The task is to find, among 8 crystals that contain mercury, a crystal whose mean nearest-neighbour distance is 2.726 Å within 0.010 Å. I run GFN1-xTB in tblite for one candidate after another.

Below is the mean atomic mass of all candidates, known before the search.

```
candidate,structure,mean atomic mass (u)
Cu2HgBr4,I-42m,92
LiHgSi12,P6/mmm,39
Cu2HgI4,I-42m,119
LiHgC12,P6/mmm,25
CuAgHgI4,P222,126
Ag2HgI4,P-42m,132
Ag2HgI4,I-4,132
Cu2HgI4,P-42m,119
```

Earlier results for crystals that contain mercury show that those with a higher mean atomic mass mostly have a larger mean nearest-neighbour distance. I use this to choose the next candidate.

For Ag2HgI4 (I-4), the first candidate, I get a mean nearest-neighbour distance of 2.826 Å. The result is above the target. I therefore choose Cu2HgI4 (I-42m), with a lower mean atomic mass of 119 u, and get 2.705 Å. I need a higher value, so I go to a crystal with a higher mean atomic mass. For CuAgHgI4, with 126 u, I get 2.730 Å. This is the crystal I was looking for, so the search ends after three runs.